To find which of 12 crystals that contain calcium had a formation energy of -0.79 eV/atom (tolerance 0.10 eV/atom), I calculated the formation energy candidate by candidate using VASP with PBE. For each candidate, the volume per atom from earlier calculations is shown in the table.

```
candidate          volume per atom (Å³)
SrCaTi2O6 (P4mm)                   12.2
Ca2HN (P-3m1)                      16.5
Ca3Ni4Bi8 (Pbam)                   24.8
Ca3MgF8 (Pm-3m)                    13.1
CaLi4CdSi2 (R-3m)                  17.2
CaHgGeSe3 (P-6)                    32.6
BaCaTi2O6 (Imm2)                   12.9
CaMoGeO6 (P312)                    12.8
Ca3VBiO7 (I4mm)                    14.4
Ca4SO3 (Pm-3m)                     16.8
SrCaZrTiO6 (P4/n)                  12.8
BaCaTi2O6 (Pmm2)                   13.2
```

Earlier results for crystals that contain calcium showed that those with a larger volume per atom mostly had a higher formation energy, so I used that to guide the choice. I started with BaCaTi2O6 (Pmm2), which gave -3.11 eV/atom. That was too low, so I took a crystal with a larger volume per atom next: Ca3Ni4Bi8, with a volume per atom of 24.8 Å³. It gave -0.30 eV/atom. That was too high, so I took a crystal with a smaller volume per atom next: CaLi4CdSi2, with a volume per atom of 17.2 Å³. It gave -0.21 eV/atom. The step to CaLi4CdSi2 led away from the target, against expectation, so the volume per atom did not tell the whole story. The search continued. Since the value was too high, I went for Ca3VBiO7, with a smaller volume per atom of 14.4 Å³. It came out at -2.20 eV/atom. A straight line through the last two results put the target at a volume per atom of about 16.4 Å³. Of the crystals left, Ca2HN came nearest (16.5 Å³), and it gave -0.72 eV/atom. With this crystal inside the tolerance, the search was complete after five runs.